# Tuning the density of Na6ZnSe4 (P6_3mc) through the share of Se replaced by S

Which share of Se replaced by S puts the density of Na6ZnSe4 (P6_3mc) at 3.0 g/cm³, allowing 0.1 g/cm³ either way? Runs with PBEsol in Quantum ESPRESSO 7.5 provide the answer. The calculations could be run only at 0, 25, 50, 87.5 and 100 %.

The first run, at 87.5 %, gives 2.5 g/cm³. That is too low. A single run does not show which way to go, so a second run follows at 25 %. It gives 3.0 g/cm³. That counts as a match for 3.0 g/cm³. The search stops after two runs.